**Selecting a crystal from crystals that contain tin by its Young's modulus**

The task is to identify, among 9 crystals that contain tin, a crystal whose Young's modulus equals 26 GPa within 4 GPa. Calculations are performed with MACE-MPA-0 in MACE for one candidate at a time.

For each candidate, the mean nearest-neighbour distance is already known from previous calculations, as the table shows.

\begin{tabular}{lrr}
\hline
candidate & structure & mean nearest-neighbour distance (Å) \\
\hline
Sc2CdSnO6 & P-6m2 & 2.071 \\
Ni2Cu3AgSn2 & Amm2 & 2.632 \\
BeSnPb2Te4 & P2/m & 2.904 \\
Sn8Sb4Br3Cl & R-3m & 3.115 \\
AuPd2Sn & P4/mmm & 2.849 \\
PtSn2 & fluorite & 2.840 \\
Mg2SiSnP4 & C2 & 2.381 \\
ZrGe2SnO8 & C222 & 1.952 \\
BaSn2PbO6 & P4/mmm & 2.243 \\
\hline
\end{tabular}

Earlier results for crystals that contain tin show that those with a larger mean nearest-neighbour distance mostly have a lower Young's modulus, and this guides the choice of the next candidate.

The first candidate is AuPd2Sn, for which the Young's modulus comes out as 86 GPa. To bring the value down toward the target, a crystal with a larger mean nearest-neighbour distance is chosen next: Sn8Sb4Br3Cl, at 3.115 Å, which gives 26 GPa. Since the value falls inside the tolerance, the search ends here with this crystal as the one sought.